Finding the biaxial strain in the (001) plane that gives PdIr2 (I4/mmm) the wanted density

Task: find the biaxial strain in the (001) plane at which the density of PdIr2 (I4/mmm) reaches 18.148 g/cm³, within 0.030 g/cm³. We answer this with PET-OMat-S calculations in UPET. The available settings are -1.6, -0.8, 0, +0.8 and +1.6 %. No other values can be used.

Run 1 is at 0 %. We get 18.401 g/cm³. The current value is too high. Because stretching a crystal usually lowers its density, the next setting is +1.6 %. This run gives 18.132 g/cm³.

That meets the target of 18.148 g/cm³. No more runs are needed. By interpolation between the runs, the value 18.148 g/cm³ lies at about +1.505 %.